One of 13 yttrium-doped crystals is to be found whose change in volume per atom is -2.5 %, to within 0.2 %. r2SCAN calculations in the unnamed code treat one candidate at a time. From earlier calculations, the candidates have the following distances to the site's neighbours:

```
candidate    crystal structure                                                             defect  mean distance to neighbours (Å)
BaMg2Zn2Si3              P-4m2                                          Y-doped, cell of 32 atoms                           3.3517
ScInCu                P6_3/mmc                                          Y-doped, cell of 36 atoms                           3.1495
La5Sb3                P6_3/mcm                                          Y-doped, cell of 32 atoms                           3.3442
CaB3C3                     R3m                                          Y-doped, cell of 28 atoms                           2.7324
Ce2ZrS6                  P-3m1                                          Y-doped, cell of 36 atoms                           2.8577
ZrHfC2                    R-3m  Y-doped, +1% biaxial strain in the (0001) plane, cell of 32 atoms                           2.4309
BaSb2O6                  P-31m                                          Y-doped, cell of 54 atoms                           2.4627
ScTaO4                    P2/c                                          Y-doped, cell of 24 atoms                           2.2420
SrC2                    I4/mmm                                          Y-doped, cell of 24 atoms                           2.7489
ZrHfC                   Pmn2_1                                          Y-doped, cell of 24 atoms                           2.4241
HfNF              half-Heusler                                          Y-doped, cell of 48 atoms                           2.3222
LiNbO3                     R3c                                          Y-doped, cell of 40 atoms                           2.2279
TiO2                  I4_1/amd                                          Y-doped, cell of 54 atoms                           2.1740
```

The choice uses a trend from earlier results for yttrium-doped crystals: where the distance to the site's neighbours is larger, the change in volume per atom is mostly smaller. The first candidate is Y-doped ScInCu. Its change in volume per atom comes out as 1.4 %. Since the value is too high, the next candidate has a larger distance to the site's neighbours: Y-doped BaMg2Zn2Si3, with 3.3517 Å. Result: -2.6 %. This is the crystal sought, and the search stops here after two runs.